My aim was to find the thickness of a hydrogen-capped film with (10-10) faces for which the ionisation energy of SiGe (R-3m) comes to 4.85 eV with an accuracy of 0.02 eV. I did this with PBE in the unnamed code. I could only run the calculations at 3.4, 4.6, 5.7 and 6.9 Å.

I began with a run at 5.7 Å, which gave 4.93 eV.

With the value too high and only one point so far, I needed a second run to see the trend. At 6.9 Å I got 4.84 eV. Because this result is within the tolerance of the target, I did not need any further runs.